**How the share of O replaced by N can be chosen to give ZrSiO4 (I4_1/a) a set distance to the site's neighbours**

Our aim is to find the share of O replaced by N at which ZrSiO4 (I4_1/a) has a distance to the site's neighbours of 1.7308 Å, within 0.0001 Å. To this end we carry out a series of PBEsol calculations in the unnamed code. The only settings at which we can run the calculation are 0, 3.12, 6.25 and 12.5 %.

Our first run is made at 6.25 % and returns 1.7311 Å. The value is above the target, but from one run alone we cannot tell in which direction to go. A second run at 0 % gives 1.6576 Å. The target now lies between the results at 0 % and 6.25 %, so we try 3.12 %, which lies between them. It gives 1.7308 Å. Since this is within the tolerance of the target, the search ends at this point.